Finding a target mean nearest-neighbour distance among crystals of space group C222

The aim was to find, among 12 crystals of space group C222, one whose mean nearest-neighbour distance is 2.79 Å to within 0.02 Å. I used PBE in VASP 6.6.1 and calculated one candidate at a time.

I already had the mean atomic mass for each candidate, as given below.

```
candidate	mean atomic mass (u)
Ga6P5N	48.9
InAuSn8	126.1
Sn2Te6C	112.8
Al6P5N	27.6
AlGa2P3	43.2
Mg2ZnCd3Te6	101.4
Ti2NbGe6	69.4
Hf8C5N	107.3
In6P5N	71.5
Ti3Si4Ge2	44.6
ZrTi2TaSi8	49.4
HfNbGe2O8	45.4
```

I relied on a trend seen in earlier results for crystals of space group C222: where the mean atomic mass is higher, the mean nearest-neighbour distance is mostly larger as well.

I started with Ti2NbGe6, which gives 2.68 Å. Too low, so I looked for a higher mean atomic mass and took Mg2ZnCd3Te6 (101.4 u). The result is 2.78 Å. This crystal is the one I was looking for.